Suppose we need the mean nearest-neighbour distance of InAlN2 (R3m) to be 1.888 Å, within 0.001 Å. We find the thickness of a film with (11-20) faces that achieves this by calculating with PET-MAD-S 1.6 in UPET 0.3.1 at one setting after another. Keep in mind that the search is limited to the settings 5, 6.6, 8.3 and 9.9 Å, because runs can only be carried out at these.

A first run at 8.3 Å returns 1.912 Å. We are above the target. To learn which way to go, we need a second run, and at 9.9 Å it gives 1.916 Å. The change went in the wrong direction, so the next run is at 6.6 Å, on the opposite side, giving 1.896 Å. That was a step the right way, yet too small. The next run is further on, at 5 Å, and it yields 1.888 Å. The value is within the tolerance, which completes the search after four runs.